The question is which biaxial strain in the (001) plane gives Ti2Cd (I4/mmm) a Fermi velocity of 2.988 ×10⁵ m/s, with a tolerance of 0.020 ×10⁵ m/s. PBEsol calculations in the unnamed plane-wave code settle it. Runs are restricted to -0.8, 0, +0.8 and +1.6 %, and the search is confined to these settings.

The search begins at +0.8 %, with a result of 2.766 ×10⁵ m/s. The value is too low. One run gives no direction, so the next run is at +1.6 %, giving 2.644 ×10⁵ m/s. By a straight line through the last two runs, the target lies at about -0.66 %. Taking the nearest setting, -0.8 %, the result is 2.996 ×10⁵ m/s. Since the result is within the tolerance, the search ends.

For reference, the runs described so far are listed below in the order of their execution.

\begin{tabular}{lr}
\hline
strain (\%) & mean Fermi velocity (×10⁵ m/s) \\
\hline
0.8 & 2.766 \\
1.6 & 2.644 \\
-0.8 & 2.996 \\
\hline
\end{tabular}